Among 12 crystals of three elements, a crystal with a band gap of 2.41 eV within 0.20 eV is sought. The candidates are calculated one after another with HSE06@PBE in GPAW 26.7.0. Prior to these calculations, the structures were relaxed with PBEsol. The following table gives the mean atomic mass of every candidate, which is known in advance.

| candidate | mean atomic mass (u) |
|---|---|
| SrCa3O4 (Pm-3m) | 34.0 |
| BaCd3F8 (Pm-3m) | 52.2 |
| NaReO4 (I4_1/a) | 45.5 |
| AlInP2 (Pmn2_1) | 50.9 |
| LiNbO3 (R3m) | 29.6 |
| Ge3Te2S (Cm) | 84.2 |
| SrHfO3 (cubic perovskite) | 62.8 |
| HfSiO4 (P2) | 45.1 |
| KClO4 (Pnma) | 23.1 |
| Al5InAs6 (Pmm2) | 58.3 |
| LiYS2 (R-3m) | 40.0 |
| MgCdSe2 (I-42d) | 73.7 |

In earlier results for crystals of three elements, crystals with a higher mean atomic mass were mostly found to have a smaller band gap, and this was taken into account in choosing the next candidate.

The first candidate is Ge3Te2S, for which a band gap of 0.74 eV is obtained.

This result is too low, so a crystal with a lower mean atomic mass is taken next: MgCdSe2, with a mean atomic mass of 73.7 u. It gives 2.45 eV.

This crystal is therefore the one that was sought, and the search was concluded after two runs.